## Band gap of SiC (P6_3mc) as a function of strain along [0001] under uniaxial stress

We search for the strain along [0001] under uniaxial stress that brings the band gap of SiC (P6_3mc) to 2.09 eV within 0.01 eV, using PBE in VASP 6.6.1. We can run calculations only at 0, +1, +2 and +3 %.

At 0 %, the first run yields 2.22 eV. The search opens at the extreme end of the range, and the result there is too high. That leaves settings on one side only. We run +1 % next and obtain 2.16 eV. A straight line through the last two runs reaches the target at about +2.2 %. The nearest available setting is +2 %, which gives 2.09 eV. This meets the target: +2 % gives 2.09 eV, after three runs.

All runs described so far appear in the table below in the order they were made.

| strain (%) | band gap (eV) |
|---|---|
| 0 | 2.22 |
| 1 | 2.16 |
| 2 | 2.09 |